Phonon-limited electron mobility at 300 K across the stress of GaInP2 (P3m1) as a function of strain along [0001] under uniaxial stress

The strain along [0001] under uniaxial stress at which GaInP2 (P3m1) attains a phonon-limited electron mobility at 300 K across the stress of 2512 cm²/(V s), within 40 cm²/(V s), is sought through calculations with PBEsol in Quantum ESPRESSO 7.5. The mobility also draws on other calculations: HSE06 bands from VASP, and GGA electron–phonon couplings from Quantum ESPRESSO. The computed data cover only the settings 0, +1.2, +2.4 and +3.6 %.

The first run, at 0 %, gives 2171 cm²/(V s). The next run uses +1.2 % and gives 2492 cm²/(V s). It lies on the only remaining side, because the first run, at an extreme setting, was too low. As this lies within the tolerance, no further runs are needed. The search took two runs.